# Finding the shear strain between [100] and [001] at which BaTiO3 (P4mm) reaches a target mean nearest-neighbour distance

We determine at what shear strain between [100] and [001] the mean nearest-neighbour distance of BaTiO3 (P4mm) comes to 2.0540 Å within a tolerance of 0.0010 Å. The calculations are carried out with HSE06 in VASP 6.6.1. The setup permits computations at 0, +1.8, +3.6 and +5.4 %, and no further settings are included in the series.

The first run, at 0 %, gives 2.0735 Å. The extreme setting used in the first run produced a value that was too high, which leaves only one side of the range open. The run with +1.8 % follows and gives 2.0545 Å. This lies within the tolerance around the target of 2.0540 Å, so the search ends here after two runs.